Our goal here is a band gap of 0.95 eV for Al2SbP (R3m), within 0.02 eV. We vary the pressure and calculate each setting with HSE06 in VASP 6.6.1. We don't relax the structures in these runs. That step uses PBEsol, a different method, and happens first. Here the calculations cover 0, 2, 4 and 8 GPa and no other settings.

The first run, at 0 GPa, gives 1.11 eV. Starting at an end of the range, we get a value that is too high. That leaves one direction to search in. 4 GPa comes next and gives 0.96 eV. This one lands close enough to 0.95 eV, inside the tolerance, and the search ends.